Which of these 16 crystals of space group P2_1 has a minimum direct gap of 6.2 eV, within 0.2 eV? We find out by running r2SCAN in VASP on one candidate at a time. We take the crystal structures as relaxed beforehand with PBE, and compute everything here on top of them. We start with what we have, the mean atomic mass of every candidate:

```
candidate  mean atomic mass (u)
LuNbO4                     55.3
RbBiP2Se6                  83.0
KBiP2Se6                   78.4
YNbO4                      41.0
Pd2TeSe3                   96.2
NaBiP2Se6                  76.8
YTaO4                      55.6
GaOs2P                    120.3
CsSbH2O4                   40.1
AlPO4                      20.3
Ru2SiGe                    75.7
SiPbO4                     49.9
SiCO4                      17.3
CsBiP2Se6                  87.8
TiGeO4                     30.7
ZrSiO4                     30.6
```

If we look at earlier results for crystals of space group P2_1, a higher mean atomic mass mostly comes with a smaller minimum direct gap. We choose the next candidate with that in mind.

1. We start with RbBiP2Se6, and its minimum direct gap comes out at 2.2 eV.
2. The result is below the target, so we go for a lower mean atomic mass. With AlPO4, at 20.3 u, we get 6.1 eV.

That matches what we want, so this crystal is our answer.